Finding, among films with (10-10) faces, a crystal that meets a required ionisation energy

The question here is which of 9 films with (10-10) faces has an ionisation energy of 4.97 eV, within 0.04 eV. The ionisation energy is calculated with LDA in SIESTA, for one candidate at a time. It should be said that the structures were not relaxed in these calculations but had been relaxed beforehand with PBE.

Earlier calculations provide the band gap for every candidate, as collected below.

```
candidate	crystal structure	film	band gap (eV)
ZnSe(10-10)	wurtzite	3.5 Å	2.50
Rb2SnF6(10-10)	P-3m1	10.7 Å	5.03
Sc2AlN3(10-10)	P-3m1	8.1 Å	0.73
ZnS(10-10)	P6_3mc	7.8 Å	0.83
SiC(10-10)	P6_3mc	8.0 Å, H-capped	2.70
Zn3Cd3TeSe3S2(10-10)	P31m	12.6 Å	1.53
GaAs(10-10)	wurtzite	17.5 Å	0.54
MgO(10-10)	wurtzite	11.5 Å	2.74
HgTe(10-10)	P3_221	6.9 Å	0.83
```

The candidates are chosen with a rule drawn from earlier results for films with (10-10) faces, in which those with a larger band gap have mostly shown a higher ionisation energy.

The first candidate is Rb2SnF6(10-10), whose ionisation energy comes out as 7.53 eV. The value is above the target, and the next candidate is therefore ZnS(10-10), whose band gap of 0.83 eV is smaller. Its result is 5.11 eV. On a linear estimate from the last two results, the target corresponds to a band gap of roughly 0.59 eV. The closest remaining candidate is GaAs(10-10), at 0.54 eV, which yields 4.99 eV. This meets the target 4.97 eV within the tolerance, and the search among the crystals concludes after three runs.